The task is to find the biaxial strain in the (11-20) plane at which the density of Zn2Hg2SeS3 (P3m1) reaches 5.88 g/cm³, within 0.01 g/cm³. This is determined by calculations with PBE in VASP 6.6.1. Settings other than -1.2, 0, +1.2 and +2.4 % cannot be run.

At 0 %, the calculated value is 6.04 g/cm³.

So far the value is too high. It is known that stretching a crystal usually lowers its density. The next setting is therefore +2.4 %, which gives 5.89 g/cm³.

The result is within the tolerance, so no further runs are needed. Total: two runs.